A target transverse speed of sound: choosing among crystals that contain phosphorus

Which of 11 crystals that contain phosphorus has a transverse speed of sound of 3.65 km/s, within 0.08 km/s? We calculate the transverse speed of sound for one candidate at a time, with GFN1-xTB in tblite 0.8.0. From earlier calculations we already know the mean nearest-neighbour distance for each candidate:

\begin{tabular}{lr}
\hline
candidate & mean nearest-neighbour distance (Å) \\
\hline
In3As2P (C222) & 2.5980 \\
B4SbP3 (P-43m) & 2.0217 \\
In6SbAsP4 (Cm) & 2.5995 \\
Al2Ga4As5P (P3m1) & 2.4469 \\
Al3BAs2P2 (Pm) & 2.2270 \\
Ga5As2P3 (R3m) & 2.4534 \\
In3AsP2 (P3m1) & 2.5866 \\
Al4SbAsP2 (I-42m) & 2.4042 \\
Al8AsP7 (R3) & 2.3541 \\
AlGa2BiP4 (Pm) & 2.4364 \\
In4As3P (Cmm2) & 2.6032 \\
\hline
\end{tabular}

In earlier results for crystals that contain phosphorus, the transverse speed of sound mostly falls as the mean nearest-neighbour distance rises, so a larger mean nearest-neighbour distance points to a lower transverse speed of sound. This guides our choice.

1. We start with Ga5As2P3. Its transverse speed of sound comes out as 2.88 km/s.
2. This lies below the target. A crystal with a smaller mean nearest-neighbour distance comes next, namely Al8AsP7 (2.3541 Å), and the result is 3.67 km/s.

That is close enough to the target of 3.65 km/s, so this crystal is the answer.